The band gap of Cs2Li2SiO4 (P-1) as a function of biaxial strain in the (100) plane

The question here: at what biaxial strain in the (100) plane does the band gap of Cs2Li2SiO4 (P-1) reach 3.922 eV, within 0.020 eV? We answer it with PBE calculations in VASP 6.6.1. Keep in mind that the runs are limited to -3.6, -2.4, -1.2 and 0 %.

A first run at 0 % comes out at 3.797 eV. We started at the edge of the range and landed too low. From here the search can only go one way, so we try -2.4 %. This gives 4.031 eV.

Drawing a straight line through the last two results, we expect the target at about -1.3 %. At -1.2 %, the nearest setting we can use, the result is 3.916 eV. That is within the tolerance, so the search ends here after three runs.

The table below lists all the runs described above, in the order they were made.

```
strain (%)  band gap (eV)
0                   3.797
-2.4                4.031
-1.2                3.916
```